Determination of the biaxial strain in the (010) plane at which FeNiPdPt (Pmmm) attains a specified in-plane stress

The biaxial strain in the (010) plane at which the in-plane stress of FeNiPdPt (Pmmm) reaches 1.93 GPa, within 0.40 GPa, is sought. It is determined by calculations with LDA in SIESTA 5.4.2. Only the settings -1.5, -0.75, +0.75 and +1.5 % can be used for runs.

The initial run is carried out at +1.5 % and gives 3.99 GPa. The current value being too high, the next setting is taken on the side indicated by the fact that more stretching needs more tensile stress. At +0.75 %, 1.88 GPa is found. Agreement with the target within the tolerance is reached, and the search is closed, two runs having been made.